Which of 12 crystals of space group P2/m has a formation energy of -1.163 eV/atom, within 0.100 eV/atom? I calculate the formation energy with PBEsol in GPAW, one candidate at a time. For each candidate I already have the mean atomic mass, shown in the table below.

| candidate | mean atomic mass (u) |
|---|---|
| AgAuPt2 | 173.75 |
| HfV7N8 | 40.45 |
| Nb2O5 | 37.97 |
| ScInSeS2 | 60.57 |
| CoNiRu2 | 79.94 |
| TaNbSb4 | 126.82 |
| ZrHf3O8 | 62.89 |
| CsRbCd8As6 | 97.95 |
| MnFePd3Pt3 | 126.91 |
| TaMo5 | 110.12 |
| WMoSO9 | 37.99 |
| YAl2InN4 | 39.21 |

In earlier results for crystals of space group P2/m, the mean atomic mass and the formation energy mostly rise together: a higher mean atomic mass usually means a higher formation energy. I let this guide the search.

1. I begin the search with AgAuPt2 and obtain -0.021 eV/atom.
2. Since the value is too high, I move to MnFePd3Pt3, whose mean atomic mass is lower at 126.91 u. The result is -0.195 eV/atom.
3. Too high. The next candidate should have a lower mean atomic mass, so I pick CsRbCd8As6 (97.95 u), which gives -0.209 eV/atom.
4. This is too high, so I take a crystal with a lower mean atomic mass next: ScInSeS2, whose mean atomic mass is 60.57 u. It gives -1.011 eV/atom.
5. I need a lower value, so I go to a crystal with a lower mean atomic mass. For HfV7N8, with 40.45 u, I get -1.195 eV/atom.

This is the crystal I was after, which ends the search.